The longitudinal speed of sound of crystals of space group P-3m1: a screening study

Which of 10 crystals of space group P-3m1 has a longitudinal speed of sound of 6.99 km/s, within 0.09 km/s? The longitudinal speed of sound is calculated with PBEsol in the unnamed plane-wave code, one candidate at a time.

The volume per atom of each candidate is known from earlier calculations and is listed below.

```
candidate   volume per atom (Å³)
Ba3Zr2TiO9                13.858
K3NaSe2O8                 15.905
Ge3SeS2                   19.820
Zr2WN3                    11.089
AlCu2Pt                   13.259
Y3Mg2Al                   25.022
HfMo2C3                   10.745
V3MoC2                    11.019
Ti3SnPb2O9                11.981
Ta2NbGe3                  17.561
```

As a guide, earlier data on crystals of space group P-3m1 show that the longitudinal speed of sound is mostly lower for those whose volume per atom is larger.

1. First, Ti3SnPb2O9 is calculated. Its longitudinal speed of sound is 6.48 km/s.
2. Since the value falls short of the target, a crystal with a smaller volume per atom is chosen next. This is HfMo2C3, at 10.745 Å³, which gives 7.05 km/s.

This crystal therefore meets the criterion, and the search stops after two runs.